Mean nearest-neighbour distance of PdPt2 (I4/mmm) as a function of thickness of a film with (110) faces

The aim is to find the thickness of a film with (110) faces for which PdPt2 (I4/mmm) has a mean nearest-neighbour distance of 2.731 Å, to within 0.002 Å. Calculations with r2SCAN+D3(BJ)-ATM, carried out in the unnamed code, serve this purpose. Only the settings 3.9, 5.9, 7.8 and 9.8 Å are accessible to calculation.

The starting point is 7.8 Å, which gives 2.724 Å. This value is too low, and a single run does not indicate in which direction to proceed. A second run is therefore made at 5.9 Å, giving 2.722 Å. The previous step moved away from the target, so the search turns to 9.8 Å, on the opposite side. This yields 2.732 Å. The value falls within the accepted tolerance, which brings the search to an end after three runs.